Among 11 crystals of space group Cmc2_1, one with a formation energy of -2.59 eV/atom, within 0.09 eV/atom, was sought. The formation energy was calculated for one candidate at a time with VASP at the r2SCAN+D3(BJ) level. The table below gives the volume per atom of each candidate, as obtained in earlier calculations.

```
candidate  volume per atom (Å³)
Mg3TeSe2                   28.0
AlHO2                       7.8
SiP                        20.5
LiSi2N3                     9.5
GaInSeS2                   23.3
NaSi2N3                    10.4
AlGaO3                      9.8
In2Te5                     35.1
ScHO2                      10.5
H2O                         9.5
GaInO3                     12.3
```

In earlier results for crystals of space group Cmc2_1, candidates with a larger volume per atom mostly showed a higher formation energy as well. The search is directed accordingly.

GaInO3 was calculated first, yielding a formation energy of -1.94 eV/atom. The value exceeds the target. Accordingly, AlHO2, whose volume per atom is smaller at 7.8 Å³, was calculated next and yielded -2.57 eV/atom. The target of -2.59 eV/atom is thus met within the tolerance, and the search is concluded after two runs.